### Finding the pressure at which NbO2 (I4_1/a) reaches a set mean nearest-neighbour distance

Problem: at which pressure does the mean nearest-neighbour distance of NbO2 (I4_1/a) reach 1.950 Å, within 0.001 Å? Calculations with PBEsol in VASP answer this. Runs can be done only at 0, 1.5, 3 and 6 GPa.

To begin, 1.5 GPa is tried, giving 1.947 Å.

Next step: 0 GPa, chosen because the value is too low and pressure usually brings the atoms closer together. This run gives 1.950 Å.

Here the result meets the target of 1.950 Å within the tolerance, and the search is finished.